# The density of crystals of three elements: selecting a candidate with a desired value

Among 10 crystals of three elements, a crystal is sought with a density of 10.06 g/cm³, within a tolerance of 0.30 g/cm³. The density of each candidate is calculated in turn with MACE-MPA-0+D3(BJ), using MACE.

Each candidate is listed below with its mean atomic mass, which does not need to be calculated.

```
candidate     structure  mean atomic mass (u)
Al5As3P2            R3m                  42.2
TiVO4            Pmn2_1                  27.1
GaAlP2           Pmn2_1                  39.7
ZrHfSe4              Pc                  97.6
In2Ge2O7           C2/m                  44.3
NaNbCl6          P2_1/c                  41.1
LiBiSe2            P4mm                  93.5
LaPtSb     half-Heusler                 151.9
Mg2SnS3            Immm                  43.9
TiPtSi             Pnma                  90.3
```

In earlier results for crystals of three elements, the mean atomic mass and the density mostly rise together, those with a higher mean atomic mass having a higher density. This serves as a guide to the choice. For In2Ge2O7, the first candidate, the calculation yields 5.55 g/cm³. Being too low, this value points to a crystal with a higher mean atomic mass. ZrHfSe4, with 97.6 u, is calculated next and gives 7.33 g/cm³. To raise the result, the search moves to a higher mean atomic mass, selecting LaPtSb (151.9 u). The value obtained is 9.87 g/cm³. This crystal is therefore the one sought, and the search ends.